## Selecting among crystals that contain aluminium a crystal with a chosen Debye temperature

Here we search 13 crystals that contain aluminium for one with a Debye temperature of 231 K, accepting a deviation of 20 K. The calculations, made one candidate at a time, use PET-OMat-S in UPET. Before we begin, we collect the known values of mean atomic mass for all candidates in a table.

```
candidate	structure	mean atomic mass (u)
AlGa2Bi3	P6_3mc	132.23
Al2NiRu	Heusler	53.43
Al4GaAs5	Imm2	55.23
GaAlSb2	P2/m	85.06
Al7In2Ni6	R3	51.38
Zr2HfAl3Ni3	Amm2	68.66
ScAlN2	P-4m2	24.99
BeAlCo2	Heusler	38.47
HfAl3	I4/mmm	64.86
Al2GaIn2N5	R3m	42.34
Ca2AlPd2	Fdd2	64.00
AlCd2AgS4	I-42m	60.99
Al4NiRhRu2	Pmm2	58.96
```

For crystals that contain aluminium, earlier results suggest a simple rule: where the mean atomic mass is higher, the Debye temperature is mostly lower. We let this rule guide the search.

A first calculation is made for Al2NiRu. The result is 494 K. The result lies above the target. We therefore turn to GaAlSb2, which has a higher mean atomic mass of 85.06 u, and obtain 246 K. This is the crystal we were looking for, and the search ends here after two runs.